At what pressure does Zr2PbO3 (P-6m2) reach a density of 9.030 g/cm³, to within 0.040 g/cm³? Calculations with PBEsol in VASP 6.6.1 answer this. Only the settings 0, 3, 6 and 9 GPa are available for runs.

The search begins with a run at 0 GPa, giving 8.442 g/cm³. So far the result is too low, and we know that pressure raises the density. That points to 3 GPa as the next setting. It gives 8.721 g/cm³. The linear estimate based on the last two results is about 6.3 GPa, so the next run is at 6 GPa, the nearest available setting. It gives 8.953 g/cm³. Right direction, not far enough: the next run goes on to 9 GPa and gives 9.148 g/cm³. The search ends without a match. 6 GPa and 9 GPa are adjacent settings whose results bracket 9.030 g/cm³, yet both fall outside the tolerance. 6 GPa comes closest, giving 8.953 g/cm³. Interpolating linearly between them puts the target at roughly 7.2 GPa.